## Required biaxial strain in the (11-20) plane for a target volume per atom in Zn3Cd2S5 (R3m)

For Zn3Cd2S5 (R3m), which biaxial strain in the (11-20) plane gives a volume per atom of 21.04 Å³ within 0.03 Å³? Calculations with PET-OMat-S+D3(BJ) in UPET answer this. The calculations cover -3, -2, -1 and 0 %. No other settings are available.

We begin at 0 % and get 21.64 Å³. The last result was too high. The next step follows because stretching a crystal usually gives it more volume. It is −1 %, which gives 21.43 Å³. A straight line through the last two runs reaches the target at about −2.9 %. The nearest available setting is −3 %. It gives 21.05 Å³. The target was 21.04 Å³. This result is within the tolerance, so the search stops.